# The effective hole mass across crystals that contain aluminium and the search for a target value

The task is to find, among 14 crystals that contain aluminium, a crystal whose effective hole mass is 0.22 mₑ within 0.03 mₑ. The calculations use HSE06 in VASP. They are done one candidate at a time. Previous calculations already give one property for each candidate. That property is the minimum direct gap. The table shows it.

```
candidate   structure  minimum direct gap (eV)
Al4C3            R-3m                      2.9
ZnAl4As4Se        R3m                      2.5
LiAlCd2Te4      I-42m                      2.4
AlCuTe2         I-42d                      2.2
Na2AlBSe4         I-4                      3.7
ZnAlSbSe          R3m                      1.0
Al2GeSe         I-42d                      2.0
Al2AgAsSe2      I-4m2                      1.9
InAlSb2          P3m1                      1.1
AlCdNO         Pmc2_1                      2.7
AlAuTe2         I-42d                      1.1
Mg2AlAgSe4      I-42m                      2.9
Al5InP6          P3m1                      2.5
AlAg2BSe4         I-4                      2.4
```

For crystals that contain aluminium, minimum direct gap and effective hole mass tend to rise together. A larger minimum direct gap mostly means a larger effective hole mass. This trend steers the search.

The search begins with AlCdNO, which gives 1.02 mₑ. We are above the target. We pick a crystal with a smaller minimum direct gap. That is ZnAlSbSe, with 1.0 eV, and it gives 0.23 mₑ. This is the crystal we wanted. No further candidates are needed.